The aim is to find, among 10 films with (001) faces, a crystal whose ionisation energy is 6.175 eV within 0.100 eV. We calculate one candidate after another, using PBEsol in VASP.

For each candidate, the mean nearest-neighbour distance is available from previous calculations and is listed below.

```
candidate        crystal structure                   film  mean nearest-neighbour distance (Å)
ZrTiO4(001)                   P2/c                  7.6 Å                                1.927
Zr3Si3S4O8(001)                  –  8 Å, S at the surface                                1.840
PbSe(001)                rock salt                  9.1 Å                                2.962
BiPO4(001)                    Cmcm                  3.6 Å                                1.659
NaTaO3(001)                   Pnma                  5.5 Å                                1.964
MgO(001)                 rock salt                  4.2 Å                                2.106
TiMoN2O2(001)                 C2/m                 18.9 Å                                1.843
LiF(001)                 rock salt                 16.0 Å                                1.994
Sb3N5(001)                    Cmcm                 10.4 Å                                2.036
SrS(001)                 rock salt                 12.0 Å                                2.953
```

To choose the next candidate, we rely on a trend seen in earlier results for films with (001) faces: a larger mean nearest-neighbour distance mostly comes with a lower ionisation energy. We start with MgO(001), which gives 5.322 eV. The result is below the target, so we pick a crystal with a smaller mean nearest-neighbour distance. BiPO4(001), at 1.659 Å, gives 7.086 eV. A straight line through the last two results puts the target at a mean nearest-neighbour distance of about 1.890 Å. Of the candidates left, ZrTiO4(001) comes nearest (1.927 Å), and it gives 6.169 eV. With this result inside the tolerance, the search has found its crystal after three runs.